A crystal with a given degree of spin polarisation near the Fermi level among crystals that contain carbon

Among 10 crystals that contain carbon, one with a degree of spin polarisation near the Fermi level of 31 % (tolerance 2 %) is sought. Each candidate is calculated in turn with PBEsol in SIESTA 5.4.2. The mean atomic mass, already known, is listed for each candidate:

```
candidate    structure  mean atomic mass (u)
Mn3In2Re3C2       P4mm                    98
YMn2GeC           Cmcm                    57
TiCrCN             R3m                    31
TiSi2SnC2         P3m1                    41
Cr4C3N           Pm-3m                    32
Co3SnC           Pm-3m                    62
HfVSiC             R3m                    67
Mn6ZnGaC2       P4/mmm                    49
VInSnC            P3m1                    74
ScCrInC          P-6m2                    56
```

For crystals that contain carbon, earlier results link a higher mean atomic mass mostly to a lower degree of spin polarisation near the Fermi level. The next candidate is picked accordingly.

First: Cr4C3N, giving 41 %. Too high, hence TiSi2SnC2, with mean atomic mass 41 u, which is higher. It gives 30 %. This matches 31 % within the tolerance, so this crystal is the one looked for.